Finding the strain along [100] under uniaxial stress at which ZnCdO2 (P-4m2) has the volume per atom we want

Take ZnCdO2 (P-4m2). We change its strain along [100] under uniaxial stress until the volume per atom is 14.62 Å³, within 0.01 Å³. The calculations are PBE, done in VASP 6.6.1. Nothing between the listed points is computed. The available settings are -1.5, -0.75, 0, +0.75 and +1.5 %.

First try: 0 %. That gives 14.56 Å³. The value came out too low. What we know is that stretching a crystal usually gives it more volume. So +1.5 % is the sensible next step. It gives 14.62 Å³. This is close enough to 14.62 Å³. We are done, after two runs.